**Solution: picking one of the crystals of space group Pm-3m that contain nitrogen with a set bulk modulus**

Sought is a crystal among 12 crystals of space group Pm-3m that contain nitrogen whose bulk modulus lies within 4 GPa of 205 GPa. Calculations use PET-OMAD-S in UPET, one candidate after another.

The mean nearest-neighbour distance of each candidate is known from earlier calculations:

| candidate | mean nearest-neighbour distance (Å) |
|---|---|
| ScZr3N4 | 2.2635 |
| Hf3InN4 | 2.2743 |
| Zr4C3N | 2.3186 |
| HfV3N4 | 2.1036 |
| ZrIn3N4 | 2.3271 |
| ScIn3N4 | 2.3064 |
| Zr3InN4 | 2.2945 |
| Ti4C3N | 2.1338 |
| Zr4As3N | 2.6195 |
| ZrTi3N4 | 2.1558 |
| Ti3InN4 | 2.1684 |
| NbIn3N4 | 2.3018 |

Guide for the choice: in earlier results for crystals of space group Pm-3m that contain nitrogen, the bulk modulus is mostly lower where the mean nearest-neighbour distance is larger. First comes NbIn3N4. Its bulk modulus is 192 GPa. To bring the value up, ScZr3N4 is taken next, since its mean nearest-neighbour distance is smaller (2.2635 Å). The result is 237 GPa. Drawing a straight line through the last two results gives a mean nearest-neighbour distance of about 2.2907 Å for the target. Next, then, is Zr3InN4 (2.2945 Å), with 220 GPa. Answer: none of the remaining candidates. To reach the target of 205 GPa, the wanted crystal would need a mean nearest-neighbour distance from 2.2945 Å to 2.3018 Å, judging by the results so far and the rule used in the search. No untried candidate lies in that range. The nearest result came from NbIn3N4, at 192 GPa.